Among 15 crystals of space group Pm, the search is for a crystal with a volume per atom of 29.833 Å³, allowing 0.500 Å³. Each candidate's volume per atom is computed in turn with PBE+D3(BJ) in VASP. As a guide, the following table gives the mean atomic mass of each crystal, already known.

```
candidate,mean atomic mass (u)
In2Sb2Te5Se,119.01
TaNbW2Se4S4,90.47
Zr2TeSeS2,75.52
Nb2Mo2Te3Se2S3,84.55
Bi2Sb2TeSe2S3,104.32
BiSb3Te4Se2,124.26
Mo4Te3Se3S2,88.97
Sn4SeS7,64.85
ZrSnTe2Se2,103.85
SnPb3O4,100.54
Sc2SbAsTe2Se4,85.77
Re2W2TeSe7,118.37
NbMo3Se2S6,60.92
Sb8Se3S9,74.98
TiMoSe2S2,60.98
```

For crystals of space group Pm, earlier work suggests a general tendency: where the mean atomic mass is higher, the volume per atom is mostly larger as well. The search makes use of this.

Beginning with TiMoSe2S2, the volume per atom is found to be 18.642 Å³. Since the value is too low, the next candidate should have a higher mean atomic mass. Re2W2TeSe7, with 118.37 u, gives 20.124 Å³. The result falls short of the target, and the search turns to a higher mean atomic mass. The choice is BiSb3Te4Se2, at 124.26 u, which yields 30.135 Å³. The result identifies this crystal as the one sought, which concludes the search.